### Locating the pressure at which AlInP2 (R3m) reaches a target lattice parameter a

Calculations with PBEsol in ABINIT determine at which pressure the lattice parameter a of AlInP2 (R3m) comes to 3.999 Å within 0.002 Å. The available settings are limited to 0, 0.5, 1 and 2 GPa.

The first run, at 0 GPa, gives 4.009 Å. We know that pressure usually shortens the lattice parameters. As the present value is too high, the search continues with 0.5 GPa and obtains 4.000 Å. The result meets the target of 3.999 Å within the tolerance, so the search stops after two runs.